Question: which biaxial strain in the (001) plane brings the band gap of GaInP2 (I-42d) to 0.72 eV, within 0.02 eV? Method: PBEsol in VASP. The settings that can be computed are -3, -1.5, 0, +1.5 and +3 %.

The search starts at -1.5 %. The result there is 1.16 eV.

The value is above the target. A second run at 0 % is needed to find the direction. It gives 1.11 eV.

The last step went the right way but not far enough. The next run is at +3 %, further on. It gives 0.72 eV.

That is within the allowed distance from 0.72 eV. The search is complete.

All runs described above are listed below in the order they were made.

| strain (%) | band gap (eV) |
|---|---|
| -1.5 | 1.16 |
| 0 | 1.11 |
| 3 | 0.72 |